We look for the biaxial strain in the (001) plane at which La2Ti2O7 (Fd-3m) has a density of 5.60 g/cm³, within 0.01 g/cm³, and run PET-OMAD-S calculations in UPET 0.3.1 to find it. A run is possible at 0, +1, +2 and +3 %, and at no setting in between or beyond.

A first run at 0 % returns 5.74 g/cm³. So far the result is too high. Because stretching a crystal usually lowers its density, the next run uses +1 % and obtains 5.67 g/cm³. A straight line through the last two runs reaches the target at about +2.0 %. The nearest available setting is +2 %, which gives 5.59 g/cm³. The target, 5.60 g/cm³, is reached within the tolerance, and the search stops.

All runs mentioned above appear in the table below, from first to last.

| strain (%) | density (g/cm³) |
|---|---|
| 0 | 5.74 |
| 1 | 5.67 |
| 2 | 5.59 |